We searched 13 crystals that contain carbon for one with a density of 5.730 g/cm³, within 0.300 g/cm³. Each candidate was calculated in turn with r2SCAN in the unnamed code.

The mean atomic mass of each candidate is known and given in the table.

| candidate | structure | mean atomic mass (u) |
|---|---|---|
| ZrTiC2 | R-3m | 40.8 |
| ScIn3C3 | P6_3/mmc | 60.8 |
| TaNb2CN2 | Amm2 | 67.8 |
| ScTl3C3 | P6_3/mmc | 99.2 |
| ScAl3C3 | P6_3/mmc | 23.1 |
| MgC2 | rutile | 16.1 |
| NbMo3CN3 | P3m1 | 54.3 |
| ScGa3C3 | P6_3/mmc | 41.5 |
| SiGe3C4 | Cm | 36.8 |
| Ti3CN2 | P-3m1 | 30.6 |
| Ta2CN | Cmc2_1 | 97.0 |
| SnC | zinc blende | 65.4 |
| CuCSN | R3m | 30.4 |

The choice of candidates followed a trend from earlier results for crystals that contain carbon. In these, the mean atomic mass and the density mostly rise together. For CuCSN, the first candidate, the density is 2.977 g/cm³. The result falls short of the target. ScIn3C3, with its higher mean atomic mass of 60.8 u, gives 6.526 g/cm³. A linear estimate places the target near a mean atomic mass of 54.0 u. The closest remaining candidate is NbMo3CN3, with 54.3 u, which gives 8.765 g/cm³. For NbMo3CN3, the value went the wrong way. The mean atomic mass alone does not decide the result. To lower the result, we chose Ti3CN2, whose mean atomic mass is lower (30.6 u). This gives 5.242 g/cm³. A straight line through the last two results points to a mean atomic mass near 33.9 u. The nearest candidate left is SiGe3C4 (36.8 u), and it gives 5.308 g/cm³. To raise the result, we chose ZrTiC2, whose mean atomic mass is higher (40.8 u). This gives 5.828 g/cm³. The result lies within the tolerance. This crystal is the one sought for a target of 5.730 g/cm³, found after six runs.